Calculations with PBE in the unnamed plane-wave code serve to determine the strain along [010] under uniaxial stress at which MgZn7O8 (Pm) reaches a volume per atom of 12.365 Å³, within 0.006 Å³. The accessible settings are limited to -1.6, -0.8, 0, +0.8 and +1.6 %, and no intermediate values can be run.

At -0.8 %, the first run gives 12.278 Å³. It is known that stretching a crystal usually gives it more volume. With the current value too low, the search moves to +0.8 %, and the run returns 12.337 Å³. A straight line through the last two runs reaches the target at about +1.56 %. The nearest available setting is +1.6 %, which gives 12.363 Å³. This is within the tolerance of the target, and the search ends.